**Screening of films that contain germanium for a given electron affinity**

Among 9 films that contain germanium, we searched for one with an electron affinity of 4.277 eV to within 0.070 eV. Each candidate was calculated in turn with PBEsol as implemented in GPAW.

The following table reports, for each candidate, the mean nearest-neighbour distance obtained in earlier calculations.

```json
[
  {"candidate": "HgGeSe2(100)", "crystal structure": "Pmn2_1", "film": "3.9 Å", "mean nearest-neighbour distance (Å)": 2.4839},
  {"candidate": "Si3Ge2C(100)", "crystal structure": "Imm2", "film": "9.0 Å", "mean nearest-neighbour distance (Å)": 2.0459},
  {"candidate": "Si3GeC2(100)", "crystal structure": "C2", "film": "14.9 Å", "mean nearest-neighbour distance (Å)": 1.9656},
  {"candidate": "Sc2GeTe4(100)", "crystal structure": "I-4m2", "film": "5.9 Å", "mean nearest-neighbour distance (Å)": 2.7563},
  {"candidate": "Si2GeC(100)", "crystal structure": "Pmn2_1", "film": "10.1 Å", "mean nearest-neighbour distance (Å)": 1.9959},
  {"candidate": "K3AuGe4(100)", "crystal structure": "Pmmn", "film": "13.1 Å", "mean nearest-neighbour distance (Å)": 2.7867},
  {"candidate": "GeSnO4(100)", "crystal structure": "–", "film": "10 Å, O at the surface", "mean nearest-neighbour distance (Å)": 1.9135},
  {"candidate": "Ge3C(11-20)", "crystal structure": "R3m", "film": "3.6 Å", "mean nearest-neighbour distance (Å)": 2.0178},
  {"candidate": "GeO2(100)", "crystal structure": "P4_2/mnm", "film": "4.4 Å", "mean nearest-neighbour distance (Å)": 1.8331}
]
```

Earlier results for films that contain germanium show that those with a larger mean nearest-neighbour distance mostly have a smaller electron affinity. This trend guides the choice of candidates.

For the first candidate, GeO2(100), the electron affinity came out as 6.051 eV.

To lower the result, the next candidate needed a larger mean nearest-neighbour distance. HgGeSe2(100), with 2.4839 Å, gave 5.284 eV.

Since the value was above the target, we chose a crystal with a larger mean nearest-neighbour distance. The choice was K3AuGe4(100), at 2.7867 Å, which gave 2.494 eV.

The last result fell short of the target. We therefore moved to a smaller mean nearest-neighbour distance and calculated Sc2GeTe4(100) (2.7563 Å), obtaining 4.283 eV.

It is therefore the crystal that was looked for. The search required four runs.